### Searching crystals of four elements for a target band gap

This search looks for a band gap of 4.87 eV, within 0.20 eV, among 9 crystals of four elements, calculating one candidate at a time with HSE06@PBE in GPAW 26.7.0. Structures come from a prior relaxation with PBEsol.

Known mean atomic masses of the candidates:

| candidate | structure | mean atomic mass (u) |
|---|---|---|
| CaLi2SiO4 | I-42m | 18.3 |
| RbNaSeO4 | P-3m1 | 35.9 |
| ZnAl4CdO8 | F-43m | 29.6 |
| Zn2Cd4Te3S3 | C2 | 88.3 |
| BaCdAs2O7 | P-1 | 46.5 |
| Al8Sb3AsP4 | R3m | 48.7 |
| CsHClF | Ima2 | 47.1 |
| Al2GaAsP2 | Cm | 43.4 |
| SrTaNO2 | I4/mcm | 62.9 |

Within crystals of four elements, earlier results indicate that the band gap is mostly smaller where the mean atomic mass is higher. This guides which candidate comes next.

1. For SrTaNO2, the first candidate, the band gap comes out as 2.24 eV.
2. Too low, so the search moves to a lower mean atomic mass and takes Al2GaAsP2 (43.4 u), which yields 2.16 eV.
3. Contrary to the rule, the result for Al2GaAsP2 is further from the target. Other factors besides the mean atomic mass play a part, and the search proceeds. Since the result lies below the target, CaLi2SiO4 comes next, with a lower mean atomic mass of 18.3 u. Its value is 7.25 eV.
4. A straight line through the last two results puts the target at a mean atomic mass of about 30.0 u. Of the remaining candidates, ZnAl4CdO8 comes nearest, at 29.6 u, and gives 4.95 eV.

This crystal is the one sought, and the search ends.